For SnSe2 (CdI2 type), the task is to tune the pressure until the lattice parameter a is 3.753 Å to within 0.005 Å. The calculations were done with PBE+D3(BJ) in VASP 6.6.1. Keep in mind that runs are only possible at 0, 2, 4, 6 and 8 GPa, so the answer has to be one of those settings.

Starting at 0 GPa, the result is 3.842 Å. As the value is too high and pressure usually shortens the lattice parameters, the search shifts to 2 GPa. That run gave 3.814 Å. From the last two runs, a linear estimate gives about 6.4 GPa. The next run is at 6 GPa, the closest setting available, and it gives 3.775 Å. A straight-line fit to the last two runs points to about 8.3 GPa. The nearest setting is 8 GPa, with a result of 3.751 Å. This one is inside the tolerance, which ends the search.